# Which biaxial strain in the (0001) plane gives Ag (hcp) the minimum optical phonon frequency we want?

At which biaxial strain in the (0001) plane does the minimum optical phonon frequency of Ag (hcp) reach 56 cm⁻¹, within 1 cm⁻¹? I answer this with PBE calculations in GPAW 26.7.0. You can choose among -3.6, -2.4, -1.2 and 0 %, since these are the settings at which runs can be done.

My first run, at 0 %, gives 65 cm⁻¹. Because the first setting was already the last one available in its direction, a value that is too high leaves me with one side to search. I pick −1.2 % and obtain 62 cm⁻¹.

The linear estimate from the last two runs is about −3.6 %. I use −3.6 %, the nearest available setting, which gives 56 cm⁻¹. That is close enough to 56 cm⁻¹, and the search ends.

All runs from this section appear in the table below, in the same order as I made them.

```
strain (%)  min. optical phonon at Γ (cm⁻¹)
0                                        65
−1.2                                     62
−3.6                                     56
```